**Determination of the pressure at which Sn3PbTe4 (Pm-3m) attains a given lattice parameter a**

Calculations with PET-OMat-S in UPET are used to determine the pressure at which the lattice parameter a of Sn3PbTe4 (Pm-3m) equals 6.37 Å, within 0.01 Å. It is assumed that runs are possible at 0, 1.5, 3 and 6 GPa and at no other settings.

First, the calculation is carried out at 0 GPa. The result is 6.45 Å.

It is known that pressure usually shortens the lattice parameters. With the current value too high, the setting is therefore moved to 1.5 GPa, and 6.37 Å is obtained.

Since this lies within the tolerance, no further run is needed.